**Screening crystals of space group Pmn2_1 that contain oxygen for a set value of minimum direct gap**

The task is to find, among 14 crystals of space group Pmn2_1 that contain oxygen, one with a minimum direct gap of 2.51 eV within 0.10 eV. The minimum direct gap is calculated with PBEsol in Quantum ESPRESSO 7.5, candidate by candidate. Earlier calculations give the following mean nearest-neighbour distance for the candidates:

```
candidate	mean nearest-neighbour distance (Å)
HfTiO4	1.88
CuAgSb2O4	2.05
TaNbO5	1.88
KLaC2O6	1.55
AlGaO3	1.74
HfMoO5	1.88
RbNaLi2O2	2.10
ScNbO4	1.96
Li3AsO4	1.81
Li3VO4	1.80
ZrTiO4	1.88
TiSnO4	1.99
AlHO2	1.36
GaHO2	1.38
```

Earlier results show that for crystals of space group Pmn2_1 that contain oxygen the mean nearest-neighbour distance and the minimum direct gap mostly move in opposite directions: a larger mean nearest-neighbour distance, a smaller minimum direct gap. The choice follows this rule. Run 1, CuAgSb2O4: 0.27 eV. The result is below the target, so the next candidate has a smaller mean nearest-neighbour distance. AlGaO3, at 1.74 Å, gives 2.49 eV. This crystal is therefore the one looked for. Search complete after two runs.